This section describes a search among 10 crystals of space group Pbcn for a band gap of 3.4 eV (tolerance 0.1 eV). Candidates were calculated sequentially with PBE in CP2K. The crystal structures had previously been relaxed with PBEsol. Known values of mean atomic mass for the candidates are collected in the table below.

| candidate | mean atomic mass (u) |
|---|---|
| TiO2 | 27 |
| LaSbO4 | 54 |
| PbO2 | 80 |
| SnO2 | 50 |
| W2C | 127 |
| In2O3 | 56 |
| TaAlO4 | 45 |
| GeO2 | 35 |
| Ga2O3 | 37 |
| MgNb2O6 | 34 |

For crystals of space group Pbcn, earlier calculations indicate that the band gap is mostly smaller where the mean atomic mass is higher. This relation informed the order in which candidates were examined. The first candidate is W2C, for which the band gap comes out at 0.0 eV. This is too low, so a crystal with a lower mean atomic mass was chosen next: LaSbO4, with a mean atomic mass of 54 u. It gives 3.1 eV. A linear estimate from the two most recent results places the target near a mean atomic mass of 47 u. The nearest remaining candidate is TaAlO4, with 45 u, which yields 3.4 eV. This is the crystal sought, identified after three runs.